Crystals of space group Immm that contain tellurium screened for a given maximum zone-centre phonon frequency without LO shift

The task was to find which of 8 crystals of space group Immm that contain tellurium had a maximum zone-centre phonon frequency without LO shift of 98.0 cm⁻¹, within 4.0 cm⁻¹. The maximum zone-centre phonon frequency without LO shift was calculated with PET-OMat-S in UPET for one candidate at a time.

We started from the mean nearest-neighbour distance of the candidates, which earlier calculations had already provided, as given below.

```
candidate	mean nearest-neighbour distance (Å)
Mg2ZnTeSe2	2.74
ZnCd2TeSe2	2.82
Mg3Te2Se	2.85
HgPb2Te3	3.17
PtGe2Te3	2.85
SnPb2TeS2	3.00
Ge2PbTe3	3.02
ZnPb2TeSe2	2.93
```

Earlier results for crystals of space group Immm that contain tellurium showed that those with a larger mean nearest-neighbour distance mostly had a lower maximum zone-centre phonon frequency without LO shift, and this guided the choice of candidates.

First, Ge2PbTe3 was calculated, giving a maximum zone-centre phonon frequency without LO shift of 125.8 cm⁻¹. That was too high, so a crystal with a larger mean nearest-neighbour distance came next: HgPb2Te3, whose mean nearest-neighbour distance was 3.17 Å. It gave 100.2 cm⁻¹. This was the crystal we had been looking for, and the search ended there.